### Finding the biaxial strain in the (001) plane that gives SrZnPt (Ima2) the right in-plane stress

This search looks for the biaxial strain in the (001) plane that brings the in-plane stress of SrZnPt (Ima2) to -0.8 GPa, to within 0.2 GPa, using PBE in GPAW 26.7.0. Because runs can only be performed at -1.6, -0.8, +0.8 and +1.6 %, the question comes down to choosing among these settings.

A first calculation at +0.8 % yields 0.8 GPa. It is known that more stretching needs more tensile stress. Since the value found so far is too high, the search shifts accordingly to -0.8 %, where the result is -0.9 GPa. That falls inside the tolerance, which brings the search to a close.